Which of the crystals of two elements has the wanted mean nearest-neighbour distance

One candidate at a time, PBE calculations in Quantum ESPRESSO 7.5 give the mean nearest-neighbour distance of 9 crystals of two elements, until one reaches 2.5755 Å within 0.0200 Å.

The candidates and their known mean atomic masses are as follows.

| candidate | structure | mean atomic mass (u) |
|---|---|---|
| CaF2 | rutile | 26.0 |
| V8N5 | Cmmm | 36.7 |
| VPd3 | Cu3Au type | 92.6 |
| Mg3Au | P6_3/mmc | 67.5 |
| ScBr2 | fluorite | 68.3 |
| La2O3 | Pbcn | 65.2 |
| Ni3Pt | Fm-3m | 92.8 |
| InN | zinc blende | 64.4 |
| Cu3Pt2 | I4/mmm | 116.2 |

Previous work on crystals of two elements shows that their mean atomic masses and mean nearest-neighbour distances mostly increase together, which guides the selection.

We begin with InN. Its mean nearest-neighbour distance comes out as 2.1884 Å.

Since the value falls short of the target, Ni3Pt follows, with a higher mean atomic mass of 92.8 u. It yields 2.5188 Å.

The result is below the target. We turn to Cu3Pt2, whose mean atomic mass is higher at 116.2 u, and obtain 2.5681 Å.

This result lies within the tolerance, which identifies the crystal being searched for.